Using HSE06 in the unnamed code, the density is calculated for candidates from 12 crystals that contain nickel in turn until one lies within 0.2 g/cm³ of 6.2 g/cm³.

The following table gives the known mean atomic mass of each candidate.

<table>
<tr><th>candidate</th><th>mean atomic mass (u)</th></tr>
<tr><td>SrNi2Ge2 (I4/mmm)</td><td>70</td></tr>
<tr><td>NiPtSi2 (Pmc2_1)</td><td>77</td></tr>
<tr><td>Hf2Ni (I4/mcm)</td><td>139</td></tr>
<tr><td>Al4Ni3Ag (P4/mmm)</td><td>49</td></tr>
<tr><td>Ni8W (I4/mmm)</td><td>73</td></tr>
<tr><td>Ni3Ge (Cu3Au type)</td><td>62</td></tr>
<tr><td>Al3NiAg2 (P4/mmm)</td><td>59</td></tr>
<tr><td>NiCu2Sn (Amm2)</td><td>76</td></tr>
<tr><td>V7Ni (I4/mmm)</td><td>52</td></tr>
<tr><td>VNi4Mo (Pmmm)</td><td>64</td></tr>
<tr><td>NiN (zinc blende)</td><td>36</td></tr>
<tr><td>MnNi4Ge3 (Im-3m)</td><td>63</td></tr>
</table>

Among crystals that contain nickel, a higher mean atomic mass has mostly gone with a higher density in earlier results. The choice of candidates follows this trend.

The first calculation, for MnNi4Ge3, yields a density of 8.6 g/cm³.

Above target. Next is NiN, chosen for its lower mean atomic mass (36 u), with the result 6.2 g/cm³.

This crystal meets the target, which ends the search.